# Which of the films with (100) faces that contain oxygen has the ionisation energy I want?

Among 15 films with (100) faces that contain oxygen, I looked for an ionisation energy of 7.81 eV to within 0.10 eV, calculating one candidate at a time with PBE in the unnamed code. Here is the mean nearest-neighbour distance of each candidate, as found in earlier calculations.

| candidate | crystal structure | film | mean nearest-neighbour distance (Å) |
|---|---|---|---|
| YTiO3(100) | Pnma | 5.7 Å | 1.976 |
| TaVO5(100) | Pmn2_1 | 3.8 Å | 1.760 |
| SrTiO3(100) | I4/mcm | 11.1 Å | 1.999 |
| HfTiO4(100) | C2/m | 10.3 Å | 1.947 |
| ZrSO(100) | P4/nmm | 14.4 Å | 2.328 |
| ScPO4(100) | I-4 | 5.7 Å | 1.621 |
| Li2GeO3(100) | Cmc2_1 | 9.7 Å | 1.809 |
| BaZrO3(100) | I4/mcm | 6.0 Å | 2.129 |
| Ta2O5(100) | Cmmm | 9.7 Å | 1.927 |
| KLaHf2O6(100) | Imm2 | 5.9 Å | 2.088 |
| SrCaTi2O6(100) | I-42m | 5.5 Å | 1.960 |
| TiSiO4(100) | Cmmm | 12.6 Å | 1.786 |
| In2O3(100) | C2/m | 6.4 Å | 2.092 |
| LiSiNO(100) | Pca2_1 | 5.2 Å | 1.690 |
| Sr2HfSnO6(100) | I4/m | 8.7 Å | 2.123 |

Among films with (100) faces that contain oxygen, earlier results suggest that a larger mean nearest-neighbour distance mostly goes with a lower ionisation energy. That gave me a way to choose.

I began with ZrSO(100) and got 5.89 eV.

The result is below the target, so I picked SrTiO3(100), whose mean nearest-neighbour distance is smaller at 1.999 Å. It gives 6.17 eV.

Since the value is too low, I chose TaVO5(100), with a mean nearest-neighbour distance of 1.760 Å, which is smaller. The result is 6.95 eV.

The value is too low, so the next candidate has a smaller mean nearest-neighbour distance: ScPO4(100), at 1.621 Å, giving 7.75 eV.

That value is what I was looking for, so the search ends with this crystal.